# Searching over the biaxial strain in the (110) plane for a target band gap in SiC (zinc blende)

Our question concerns SiC (zinc blende): for which biaxial strain in the (110) plane is its band gap equal to 1.64 eV, within a tolerance of 0.01 eV? We answer it by calculation, using VASP with r2SCAN. The calculations can be carried out only at the following settings: 0, +0.5, +1 and +1.5 %.

At 0 %, the calculated value is 1.72 eV. Since the first run sat at the edge of the available settings and its value was too high, the remaining settings all lie on one side. Of these, +0.5 % is tried next and gives 1.68 eV. A straight line through the last two results reaches the target at about +1.00 %. The nearest available setting is +1 %, which gives 1.64 eV. This lies within the tolerance, and we stop the search at this point.

The following table summarizes the runs discussed so far, arranged in the sequence in which they were performed.

```
strain (%)  band gap (eV)
0                    1.72
0.5                  1.68
1                    1.64
```